## Matching a required formation energy across crystals of space group C2/m that contain tungsten

To determine which of 11 crystals of space group C2/m that contain tungsten has a formation energy of -0.271 eV/atom (tolerance 0.020 eV/atom), successive PBEsol calculations were performed in GPAW, one candidate at a time.

The mean nearest-neighbour distance of each candidate, as obtained in earlier calculations, appears in the table below.

```
candidate,mean nearest-neighbour distance (Å)
Cr2WB3,1.9784
Ag3W5,2.6204
WSnTe3Se,2.6786
W4Mo3,2.7199
TiW5N6,2.0459
ZrW5N6,2.0818
Ta5WC6,2.2068
HfW5N6,2.0834
NbAl6W,2.6853
Ta2NbW2C5,2.1748
NbWSi2Ge2,2.6621
```

Among crystals of space group C2/m that contain tungsten, earlier results show that a larger mean nearest-neighbour distance generally goes with a higher formation energy. This trend guided the choice of candidates.

The initial candidate was NbWSi2Ge2, whose formation energy came out at -0.361 eV/atom.

With the result below the target, the search moved to NbAl6W, whose mean nearest-neighbour distance is larger at 2.6853 Å, and obtained -0.264 eV/atom.

As the value lies within the tolerance, this is the crystal sought, found after two runs.